At which strain along [010] under uniaxial stress does the transverse strain of Zr2ZnNi2Ge (Amm2) come to -0.29 %, within 0.06 %? Calculations with MACE-MPA-0 in MACE 0.3.16 answer this. No values are stored for settings other than -2, -1, +1 and +2 %.

The first run, at -2 %, gives 0.67 %.

It is known that a crystal that is stretched in one direction usually shrinks across it. With the current value too high, the next setting is +1 %, and it gives -0.31 %.

Since this lies within the tolerance of the target, no further runs are needed.

The value of -0.29 % itself would fall at about +0.94 %, by interpolation between the runs.